Question: at which biaxial strain in its plane does the maximum zone-centre phonon frequency without LO shift of WMoS4 (single layer) come to 445 cm⁻¹, within 1 cm⁻¹? I answer it with PET-OMat-S calculations in UPET. Runs are possible at -2, -1, 0, +1 and +2 % only.

Starting point 0 %. Result: 448 cm⁻¹. Too high. One run does not show which way to go, so I try +1 %. It gives 443 cm⁻¹. I found no setting within the tolerance. Between the neighbours 0 % and +1 % the result passes 445 cm⁻¹, at about +0.6 % if I draw a straight line. The nearer of the two is +1 %, with 443 cm⁻¹.